It is to be found which of 15 crystals that contain bismuth reaches a band gap of 0.84 eV to within 0.10 eV. For this, PBE calculations in SIESTA are run on one candidate at a time. Below, the candidates are listed together with their mean nearest-neighbour distance, known from earlier calculations.

| candidate | mean nearest-neighbour distance (Å) |
|---|---|
| ZnSiBi2 (R3m) | 2.738 |
| NaLiBi2F12 (R-3m) | 2.057 |
| Mg2CdBi2 (P-3m1) | 3.037 |
| CdBiS2Br (C2/m) | 2.680 |
| LaAl2BiO6 (I-42m) | 2.044 |
| Y5Pt2Bi (I4/mcm) | 3.015 |
| K2Be2BiAs (P-6m2) | 2.754 |
| Ba2TaBiO6 (Fm-3m) | 2.252 |
| MoBiN3 (P4mm) | 2.005 |
| Rb2Bi3 (Fmmm) | 3.412 |
| K6BiSbO8 (P2) | 2.305 |
| BaAgBi (P-6m2) | 3.174 |
| Al6BiSbAs4 (C222) | 2.554 |
| La2ScBiO6 (Fm-3m) | 2.251 |
| RbLaBi (I4/mmm) | 3.602 |

In choosing candidates, use is made of earlier results for crystals that contain bismuth, in which a smaller band gap was mostly found where the mean nearest-neighbour distance was larger.

A first calculation was made for Mg2CdBi2, giving 0.00 eV.

To bring the result up, a candidate with a smaller mean nearest-neighbour distance is needed. The next calculation is for Al6BiSbAs4, with a mean nearest-neighbour distance of 2.554 Å, and gives 0.81 eV.

With this result, the crystal sought is identified, and the search is stopped.